Locating a prescribed maximum zone-centre phonon frequency without LO shift within crystals of space group Cm

Target: a maximum zone-centre phonon frequency without LO shift of 703 cm⁻¹, within 20 cm⁻¹. Candidates: 12 crystals of space group Cm. Method: PET-OMAD-S in UPET 0.3.1, one candidate per run. Each candidate has a volume per atom from earlier calculations. These are listed below.

| candidate | volume per atom (Å³) |
|---|---|
| Ge3Sn2Te4Se | 27.512 |
| MgCd7Te5Se3 | 31.627 |
| Ta5VN6 | 10.902 |
| InB2Bi2As | 21.983 |
| Nb3AsP2 | 16.109 |
| Ga3In3Sb5As | 30.377 |
| Zn3Cd3SeS5 | 22.405 |
| ZnAlRe2Mo2 | 14.507 |
| Zn4SnTe4Se | 26.149 |
| Ge3SnSe4 | 23.147 |
| TaW2Si3Ge3 | 14.465 |
| Hf2Ti3VN6 | 9.962 |

For crystals of space group Cm, earlier results link a larger volume per atom to a lower maximum zone-centre phonon frequency without LO shift in most cases. Candidates are chosen with this in mind. The first candidate is Ga3In3Sb5As. Its maximum zone-centre phonon frequency without LO shift comes out as 231 cm⁻¹. The value is too low. The candidate Ta5VN6 has a smaller volume per atom, 10.902 Å³, and its result is 723 cm⁻¹. With this result inside the tolerance, the crystal is identified and the search is complete after two runs.